The density of Ca2CuSbO4 (P4/mmm) was calculated with VASP at the PBE level for several values of the pressure, until a value of 5.78 g/cm³ was reached within 0.05 g/cm³. The available settings are restricted to 0, 5, 10, 15 and 20 GPa.

At 0 GPa, a value of 4.89 g/cm³ was obtained. The value obtained so far was too low. Since pressure raises the density, the search moved to 10 GPa, which gave 5.40 g/cm³. The result moved toward the target without reaching it. A run at 15 GPa, further in the same direction, gave 5.61 g/cm³. Linear estimation from the last two runs gives approximately 19.0 GPa. The calculation was therefore performed at 20 GPa, the nearest setting available, and gave 5.79 g/cm³. The target of 5.78 g/cm³ is thus met within the tolerance, and the search was concluded after four runs.